For VPt (Pmma), I searched for the strain along [100] under uniaxial stress that gives a mean nearest-neighbour distance of 2.655 Å, within 0.001 Å. The runs used MEAM in LAMMPS. I can only run it at 0, +1.2, +2.4 and +3.6 %.

At 0 %, the first result is 2.677 Å. My first run sat at the very end of the available settings. Its value came out too high. So the search can only move in one direction. I ran +2.4 % next. The result is 2.662 Å. The linear estimate from the last two runs is about +3.5 %. I used +3.6 %, the closest setting, and got 2.655 Å. That is within the tolerance, so the search stops here.